**Searching crystals of four elements for a given shear modulus**

Which of 11 crystals of four elements has a shear modulus of 75 GPa, within 4 GPa? The shear modulus is calculated with PET-OMat-S in UPET 0.3.1, one candidate at a time.

For each candidate, the table lists the volume per atom obtained in earlier calculations.

| candidate | structure | volume per atom (Å³) |
|---|---|---|
| TiNi2PtSi8 | Cmmm | 14.84 |
| HfW2MoN4 | Pm | 10.65 |
| AlGaInP3 | P3m1 | 22.66 |
| Ta4AlGeC2 | P-6m2 | 14.43 |
| Al3B3PN5 | P3m1 | 9.34 |
| Si2GeSnC2 | Cm | 15.39 |
| CaMgSi2Ge2 | R3m | 21.68 |
| ScTlAg2S4 | I-4 | 25.41 |
| Mn3In2Re3C2 | P-4m2 | 13.52 |
| CoNi2Cu3Rh2 | Fmm2 | 12.15 |
| MgCd2SeS2 | P3m1 | 26.34 |

For crystals of four elements, earlier results suggest that a larger volume per atom usually comes with a lower shear modulus, so the choice follows that trend.

The first candidate is MgCd2SeS2. Its shear modulus comes out as 17 GPa.

Since the value falls short of the target, we turn to a crystal with a smaller volume per atom, CaMgSi2Ge2 (21.68 Å³). Its result is 32 GPa.

The result is below the target. The next candidate should have a smaller volume per atom, and Si2GeSnC2 (volume per atom 15.39 Å³) gives 76 GPa.

With a result this close to 75 GPa, this crystal is the one looked for, and the search is complete.